At which biaxial strain in the (10-10) plane does the mean nearest-neighbour distance of WB2 (P6_3/mmc) reach 1.9381 Å, within 0.0010 Å? I answer this with PBE calculations in VASP. The workflow only runs at a fixed set of settings, so I can choose among -1, -0.5, 0, +0.5 and +1 % and no other values.

At 0 %, the first calculation yields 1.9411 Å. So far the result has been too high. Stretching a crystal usually moves its atoms apart, which is why I chose -0.5 % for the next run. The result was 1.9362 Å. No setting meets the target. Settings -0.5 % and 0 % are neighbours, and 1.9381 Å falls between their results, yet both miss by more than the tolerance. I report -0.5 % as the closest, at 1.9362 Å, and note that linear interpolation puts the target near -0.31 %.